Question: which of 12 crystals of three elements reaches a mean nearest-neighbour distance of 3.00 Å, within 0.04 Å? I compute candidates one by one using PET-OMAD-S in UPET 0.3.1. Known values of the mean atomic mass for the candidates:

| candidate | mean atomic mass (u) |
|---|---|
| Al2BAs3 (Imm2) | 48.3 |
| CoSbS (P2_13) | 70.9 |
| Mg3BiSb (C2/m) | 80.7 |
| KInTe2 (I4/mcm) | 102.3 |
| ScCo2Si2 (I4/mmm) | 43.8 |
| Y2InN3 (I4/mmm) | 55.8 |
| ZrTaC2 (P-4m2) | 74.0 |
| YAl5N6 (P4/mmm) | 25.7 |
| Ag3SbS3 (R3c) | 77.4 |
| CaMg2Sb2 (P-3m1) | 66.4 |
| Sc3GaN4 (C2/m) | 32.6 |
| TiGe2O6 (C2) | 32.1 |

Guide for the choice: in earlier results for crystals of three elements, crystals with a higher mean atomic mass have mostly had a larger mean nearest-neighbour distance.

The first candidate is YAl5N6, and its mean nearest-neighbour distance comes out as 1.98 Å. The result is below the target. Next is Mg3BiSb, whose mean atomic mass is higher at 80.7 u. It gives 2.90 Å. Since the value falls short, I move to a higher mean atomic mass and choose KInTe2 (102.3 u). The result is 3.03 Å. KInTe2 meets the target with 3.03 Å, after three runs.